## Tuning the density of Si5Pb (P3m1) by strain along [0001] under uniaxial stress

I sought the strain along [0001] under uniaxial stress at which the density of Si5Pb (P3m1) comes to 4.221 g/cm³ with a tolerance of 0.005 g/cm³, running PBEsol calculations in GPAW at several settings. Calculations are available only at the following settings: -2.4, -1.2, 0, +1.2 and +2.4 %.

The run at 0 %, with which I began, gives 4.236 g/cm³. It is known that stretching a crystal usually lowers its density. With the current value too high, this points me towards +2.4 %, where the result is 4.191 g/cm³.

The straight line through the previous two results meets the target near +0.8 %. I chose +1.2 % as the closest setting and obtained 4.211 g/cm³. The closest I can get is +1.2 %, which gives 4.211 g/cm³. The target of 4.221 g/cm³ lies between the results for 0 % and +1.2 %, neighbouring settings with no other available setting between them, and neither is within the tolerance. Joining the two results by a straight line, I find the target at about +0.7 %.